The goal was to identify which of 11 films with (11-20) faces that contain chlorine has a band gap of 1.98 eV to within 0.20 eV. For this purpose, the band gap was calculated with PBEsol in VASP, one candidate after another.

The candidates and their mean nearest-neighbour distance, taken from earlier calculations, are summarised in the following table.

```
candidate         crystal structure                    film  mean nearest-neighbour distance (Å)
CsClO3(11-20)                   R3m                  12.7 Å                                1.826
Ba2TlPCl2(11-20)              P-6m2                   6.7 Å                                2.959
LuScPCl(11-20)                  R3m                   7.6 Å                                2.581
Cs2TiPCl(11-20)               P-6m2                   4.3 Å                                2.922
Mg2AsCl(11-20)                  R3m                   4.4 Å                                2.459
Cd2AsCl(11-20)                  R3m                   4.4 Å                                2.527
Li2BrCl(11-20)                    –  8 Å, Cl at the surface                                2.336
K2BrCl(11-20)                  R-3m                   6.8 Å                                3.122
LuYPCl(11-20)                   R3m                   5.9 Å                                2.658
LiAgCl2(11-20)                  R3m                   8.0 Å                                2.348
Mg2PCl(11-20)                 P-6m2                  11.2 Å                                2.534
```

The choice of candidates was guided by earlier results for films with (11-20) faces that contain chlorine, in which a larger mean nearest-neighbour distance mostly goes together with a smaller band gap.

The initial calculation, for LiAgCl2(11-20), gives 2.81 eV.

The value exceeds the target, and we therefore selected Cd2AsCl(11-20), whose mean nearest-neighbour distance of 2.527 Å is larger. Its calculation gives 1.87 eV.

This crystal is therefore the one sought, and the search ended after two runs.